The task is to find a crystal with an ionisation energy of 6.78 eV, within 0.20 eV, among 17 films that contain oxygen. Calculations run one by one with HSE06 in the unnamed plane-wave code. Earlier calculations give the band gap for every candidate. These values are listed here.

| candidate | crystal structure | film | band gap (eV) |
|---|---|---|---|
| SrZnO2(010) | Pnma | 8.3 Å | 2.95 |
| Sr3SiO(001) | Pnma | 14.1 Å | 0.42 |
| Mg4VO5(001) | I4/m | 6.4 Å | 1.54 |
| AlAgO2(10-10) | P6_3/mmc | 5.0 Å | 2.49 |
| ScHfTaO6(100) | P4_2nm | 7.2 Å | 5.06 |
| Zn2GaNO2(100) | Cmc2_1 | 4.8 Å | 3.01 |
| Li2O(001) | Pnma | 8.7 Å | 3.83 |
| SiO2(101) | rutile | 9.0 Å | 6.10 |
| LaZnPO(100) | P4/nmm | 8.0 Å | 2.05 |
| LaBiO4(001) | C2/c | 8.3 Å | 2.36 |
| TiO2(101) | I4_1/amd | 3.5 Å | 4.83 |
| LaTaO4(110) | Cmc2_1 | 11.4 Å | 5.60 |
| Ca2SnO4(100) | Pbam | 8.6 Å | 2.95 |
| CuWO4(001) | P2/c | 10.0 Å | 3.02 |
| GeO2(10-11) | P3_121 | 6.9 Å | 3.42 |
| SnO2(110) | Pbcn | 3.7 Å | 3.55 |
| SrTa2O6(11-20) | P-31m | 7.9 Å | 5.91 |

Among films that contain oxygen, a larger band gap mostly goes with a higher ionisation energy. This is known from earlier results. The search uses it to pick candidates.

First: SnO2(110). Result: 8.87 eV. Too high. So the next pick has a smaller band gap. LaZnPO(100), with 2.05 eV, gives 4.18 eV. Too low. So the next pick has a larger band gap. GeO2(10-11), with 3.42 eV, gives 8.83 eV. That is too high. Next comes a crystal with a smaller band gap: LaBiO4(001), at 2.36 eV. It gives 6.75 eV. This is the crystal that was looked for. The search ends here.